The task is to find a crystal with a density of 4.619 g/cm³, within 0.200 g/cm³, among 12 crystals of space group P-3m1. Calculations run one by one with MACE-MPA-0 in MACE. Candidates and their known mean atomic mass:

| candidate | mean atomic mass (u) |
|---|---|
| GaIn3Cu4O8 | 49.8 |
| BaSr2O3 | 60.1 |
| Sn3Te2S | 107.2 |
| Sc3GaCu4O8 | 36.7 |
| In3Pd2 | 111.5 |
| AuPdSn2 | 135.2 |
| Sr3TiNb2O9 | 42.7 |
| Li2ScRhO4 | 28.2 |
| MgHfCu2O4 | 49.2 |
| MgBe2As2 | 38.4 |
| YScMn2O6 | 34.0 |
| MgNb2Pb3O9 | 65.0 |

Guide for this search: among crystals of space group P-3m1, those with a higher mean atomic mass mostly have a higher density. This comes from earlier results. The first candidate is BaSr2O3. Its density comes out as 5.281 g/cm³. That is too high. Next comes a crystal with a lower mean atomic mass: GaIn3Cu4O8, at 49.8 u. It gives 6.059 g/cm³. GaIn3Cu4O8 went the wrong way. So the mean atomic mass alone does not decide the result. The search continues. Since the result lies above the target, Li2ScRhO4 comes next, with a lower mean atomic mass of 28.2 u. Its value is 3.707 g/cm³. A straight line through the last two results puts the target at a mean atomic mass of about 36.6 u. Sc3GaCu4O8 comes nearest among those left, at 36.7 u. It gives 4.774 g/cm³. This crystal fits. The search is complete after four runs.